I searched for the biaxial strain in the (0001) plane at which the density of Mg2Zn3S5 (R3m) is 3.41 g/cm³, give or take 0.01 g/cm³, using PBEsol in VASP 6.6.1. For the setting itself, the options are limited to -3, -1.5, 0, +1.5 and +3 %.

At 0 %, the first result was 3.28 g/cm³. With the current value too low, and given that stretching a crystal usually lowers its density, the sensible next step was -1.5 %. It produced 3.35 g/cm³. A straight line through the last two runs reaches the target at about -2.8 %. The nearest setting available is -3 %, which gave 3.41 g/cm³. With that, the target of 3.41 g/cm³ is met within the tolerance, and the search is done.

All of the runs above are collected here in the order I ran them.

| strain (%) | density (g/cm³) |
|---|---|
| 0 | 3.28 |
| -1.5 | 3.35 |
| -3 | 3.41 |